The search covers 10 crystals of space group Imma and stops at one whose volume per atom is 25.08 Å³, within 0.60 Å³. Calculations use r2SCAN in VASP 6.6.1, one candidate per run. The known mean atomic mass of the candidates is as follows.

| candidate | mean atomic mass (u) |
|---|---|
| BaYO3 | 54.85 |
| ScAlO3 | 23.99 |
| HfSnSe4 | 102.18 |
| ZrSeS | 67.42 |
| TiSnS4 | 49.14 |
| ZrSnS4 | 56.36 |
| LaAg2 | 118.22 |
| HfSnS4 | 70.91 |
| HfNbN2 | 74.85 |
| Sn | 118.71 |

Among crystals of space group Imma, a higher mean atomic mass mostly goes with a larger volume per atom, according to earlier results. This guides the choice of candidates.

First calculated is TiSnS4. Its volume per atom comes out as 21.91 Å³. Too low. The next candidate, ZrSeS, has a higher mean atomic mass of 67.42 u and gives 25.21 Å³. The value meets the target 25.08 Å³ within the tolerance, so this crystal is the result of the search.